The goal is a substitution energy of 4.247 eV, within 0.300 eV. There are 13 point defects in crystals that contain strontium to choose from, and each is calculated with MACE-MPA-0+D3(BJ) in MACE only when needed.

For each candidate, the change in volume per atom was obtained in earlier calculations. The values are collected here.

\begin{tabular}{lrrr}
\hline
candidate & crystal structure & defect & change in volume (\%) \\
\hline
SrBi2O6 & P-31m & N-doped, cell of 27 atoms & 0.10 \\
SrTiO3 & cubic perovskite & Mg-doped, cell of 35 atoms & 1.38 \\
Ba3SrNb2O9 & P-3m1 & Ti-doped, cell of 30 atoms & -1.68 \\
Sr2BrN & R-3m & O-doped, cell of 28 atoms & -0.44 \\
Sr3Ti2O7 & I4/mmm & Ca-doped, cell of 24 atoms & -0.92 \\
SrSi2 & P4\_132 & Ge-doped, cell of 24 atoms & 0.84 \\
SrH4O3 & Pmc2\_1 & Y-doped, cell of 32 atoms & -6.17 \\
BaSrZr2O6 & I-42m & Ta-doped, cell of 40 atoms & -0.98 \\
Sr2TiO4 & I4/mmm & Se-doped, cell of 35 atoms & 5.81 \\
Sr2NbAlO6 & Fm-3m & Ge-doped, cell of 40 atoms & 0.47 \\
SrCl2 & fluorite & Br-doped, cell of 24 atoms & 1.12 \\
BaSrZrHfO6 & P4/mmm & In-doped, cell of 40 atoms & 0.43 \\
Sr3P4 & Fdd2 & Si-doped, cell of 28 atoms & 0.47 \\
\hline
\end{tabular}

Earlier results for point defects in crystals that contain strontium show that those with a larger change in volume per atom mostly have a higher substitution energy, and this guides the choice.

The search begins with In-doped BaSrZrHfO6, whose substitution energy is 6.306 eV. With the value above the target, Ti-doped Ba3SrNb2O9 is chosen for its smaller change in volume per atom of -1.68 %. It yields 0.192 eV. Taking a straight line through the last two points, the target falls at a change in volume per atom of about -0.28 %. Nearest among the rest is O-doped Sr2BrN at -0.44 %, giving -3.254 eV. The result for O-doped Sr2BrN moved away from the target, against the rule of thumb, so change in volume per atom is not all that counts. The search goes on. Since the result is too low, we pick a crystal with a larger change in volume per atom, namely N-doped SrBi2O6 (0.10 %), and get 4.263 eV. Since the result lies within the tolerance, the search is over and this crystal is the one sought.